The aim is to find the pressure at which CsPbCl3 (cubic perovskite) has a shortest interatomic distance of 2.44 Å, to within 0.04 Å. Calculations were carried out with r2SCAN in the unnamed plane-wave code. The available settings are limited to -2, -1, 0, 3, 5, 7, 30, 50, 75 and 100 GPa.

The search begins at 0 GPa, where the result is 2.84 Å.

So far the value is too high. It is known that pressure usually brings the atoms closer together. The search therefore continues with 30 GPa, and the result is 2.45 Å. This value meets the target within the tolerance, and the search is therefore complete.